Using Quantum ESPRESSO with PBE+D3(BJ), a series of runs for CdH2O2 (P-3m1) was made to locate the biaxial strain in the (0001) plane that gives a band gap of 1.630 eV to within 0.008 eV. At -1, 0, +1 and +2 %, and at no other setting, runs could be performed.

Starting at 0 %, the calculation yields 1.740 eV. A second run at +1 % is needed, since the first value lies above the target and says nothing about the direction. It returns 1.688 eV. A straight line through the last two runs reaches the target at about +2.1 %. The nearest available setting is +2 %, which gives 1.631 eV. Since this is within the tolerance, no further runs are needed, and the search is complete after three runs.

For reference, the runs discussed above are summarized below in chronological order.

| strain (%) | band gap (eV) |
|---|---|
| 0 | 1.740 |
| 1 | 1.688 |
| 2 | 1.631 |